Searching among crystals of two elements for a chosen density

Among 12 crystals of two elements, is there one whose density comes to 14.15 g/cm³, within 0.30 g/cm³? The density of each candidate is worked out in turn, using PBEsol in the unnamed code. For every candidate, the mean atomic mass is known in advance:

| candidate | mean atomic mass (u) |
|---|---|
| SnS (GeS type) | 75.4 |
| Cr2As (P4/nmm) | 59.6 |
| Ca3P2 (Pm-3m) | 36.4 |
| LaTe (rock salt) | 133.3 |
| BaO (zinc blende) | 76.7 |
| Si15Ge (F-43m) | 30.9 |
| CoSn (P6/mmm) | 88.8 |
| HfRu (CsCl type) | 139.8 |
| InSb (P3_121) | 118.3 |
| ZnS (P3m1) | 48.7 |
| BaF2 (fluorite) | 58.4 |
| CuSn3 (P6_3/mmc) | 104.9 |

Looking at earlier results for crystals of two elements, a higher mean atomic mass generally comes with a higher density. This trend, limited to crystals of two elements, shapes the search.

First up is ZnS: its density comes out at 4.21 g/cm³. The last result is too low. Going to a higher mean atomic mass means HfRu, with 139.8 u, and its result is 14.05 g/cm³. That settles it: this is the crystal that meets the target of 14.15 g/cm³.